Which of 10 crystals of space group P-6m2 that contain germanium has a density of states near the Fermi level of 0.615 states/eV per atom, within 0.020 states/eV per atom, was determined by calculating the density of states near the Fermi level of the candidates one by one with LDA in FLEUR. All calculations were performed on geometries previously relaxed with PBEsol. For each candidate, the mean atomic mass is already known and is given in the table below.

| candidate | mean atomic mass (u) |
|---|---|
| MgNi4Ge | 55.3 |
| Mn2CoRuGe2 | 69.2 |
| Mn2CoRhGe2 | 69.5 |
| V6GePb | 73.2 |
| Mn2CoIrGe2 | 84.4 |
| Mn2ZnCoGe2 | 63.2 |
| Nb6GePb | 104.7 |
| Mn2CoNiGe2 | 62.1 |
| Co2GeP | 55.4 |
| Na6GeS | 30.3 |

Among crystals of space group P-6m2 that contain germanium, a higher mean atomic mass has been found in earlier results to go mostly with a higher density of states near the Fermi level, and the selection was guided accordingly. The calculation for Mn2ZnCoGe2, chosen as the first candidate, yielded 0.653 states/eV per atom. Since the value exceeded the target, Mn2CoNiGe2, with a lower mean atomic mass of 62.1 u, was calculated next, yielding 0.845 states/eV per atom. With Mn2CoNiGe2, the result departed from the target despite the rule of thumb, so the mean atomic mass is evidently not decisive on its own. The search was then continued. As the value was too high, MgNi4Ge was taken next because of its lower mean atomic mass of 55.3 u. A value of 0.619 states/eV per atom was obtained. With this value, the crystal sought was found, and no further candidates were examined.